# A search among crystals that contain gallium for a chosen maximum zone-centre phonon frequency without LO shift

My question here is which of 16 crystals that contain gallium reaches a maximum zone-centre phonon frequency without LO shift of 658.84 cm⁻¹, with a tolerance of 20.00 cm⁻¹. I answered it by calculating candidates one after another with PET-MAD-S 1.6 in UPET 0.3.1. The following table summarises the mean nearest-neighbour distance of each candidate, taken from calculations carried out earlier.

```
candidate           mean nearest-neighbour distance (Å)
Ga6Bi5Sb (Cm)                                     2.724
GaBSbAs (R3m)                                     2.220
MgZnGa (I-4m2)                                    2.593
GaSb (zinc blende)                                2.658
Al2Ga5N7 (R-3m)                                   2.079
Ga3In5N8 (Cmm2)                                   2.047
Al3Ga4P7 (R3m)                                    2.362
Al2Ga3InN6 (P3m1)                                 1.936
Al4GaAs2P3 (Imm2)                                 2.388
GaInAsP (P-4m2)                                   2.477
LiGaTe2 (I4/mcm)                                  2.828
GaInCu2O4 (P2/m)                                  1.896
AlGaIn2N4 (P2_1)                                  1.963
GaGeSbS4 (I-4m2)                                  2.489
Rb4TaGaF12 (P-3m1)                                2.099
AlGa3Sb2P2 (Amm2)                                 2.469
```

Earlier results for crystals that contain gallium show that those with a larger mean nearest-neighbour distance mostly have a lower maximum zone-centre phonon frequency without LO shift. I use this to guide the choice of the next candidate.

I began with GaInCu2O4, for which the maximum zone-centre phonon frequency without LO shift comes out as 686.88 cm⁻¹. Too high. The next choice is therefore AlGaIn2N4, with a larger mean nearest-neighbour distance of 1.963 Å. Its result is 715.15 cm⁻¹. The result for AlGaIn2N4 moved away from the target, contrary to the rule of thumb, so the mean nearest-neighbour distance is evidently not all that matters. I continue the search nonetheless. Since the value exceeds the target, the next candidate should have a larger mean nearest-neighbour distance. I chose Ga3In5N8 (2.047 Å) and obtained 645.56 cm⁻¹. This crystal is the one sought, and three runs were enough to find it.